The aim is to find the biaxial strain in the (001) plane that brings the minimum optical phonon frequency of MgZnO2 (Cmmm) to 65.1 cm⁻¹, to within 0.7 cm⁻¹. Calculations use PBE in VASP. Only the settings -1.6, -0.8, 0, +0.8 and +1.6 % are available for runs.

At -0.8 %, the first result is 69.4 cm⁻¹.

The value is above the target. With only one point, the direction is unclear, so we try 0 % and get 73.2 cm⁻¹.

The linear estimate from the last two runs is about -1.71 %. At -1.6 %, the nearest setting available, the result is 65.1 cm⁻¹.

That is close enough to the target of 65.1 cm⁻¹, and the search stops here.